**Strain along [0001] under uniaxial stress as a control on the volume per atom of Si4Ge (R3m)**

The aim here is to find the strain along [0001] under uniaxial stress at which Si4Ge (R3m) attains a volume per atom of 20.94 Å³, to within 0.02 Å³. The volume per atom is computed with PBEsol in VASP 6.6.1. Calculations are available only at the following settings: 0, +1, +2 and +3 %.

We begin at 0 %, where the calculation yields 20.52 Å³. The current value is too low, and the physics offers a clear guide here: stretching a crystal usually gives it more volume. Following this, the search turns to +2 %, where the value is 20.80 Å³.

Fitting a straight line to the last two results gives an estimate of about +3.0 %. The nearest available choice is +3 %, where the calculation returns 20.94 Å³. The value falls within the tolerance, and the search stops here, having used three runs.